## Search over strain along [100] under uniaxial stress for a prescribed volume per atom in SiGe2Sn3 (Cm)

Calculations with r2SCAN in VASP were used to find the strain along [100] under uniaxial stress that brings the volume per atom of SiGe2Sn3 (Cm) to 27.72 Å³ within 0.03 Å³. Within this data set, the setting takes the values -3.6, -2.4, -1.2 and 0 % only.

At 0 %, the first calculation yields 28.12 Å³.

The value obtained so far is too high, and stretching a crystal usually gives it more volume. The search therefore moved to -2.4 %, where the result is 27.71 Å³.

The deviation from the target of 27.72 Å³ is within the tolerance, and the search ends after two runs.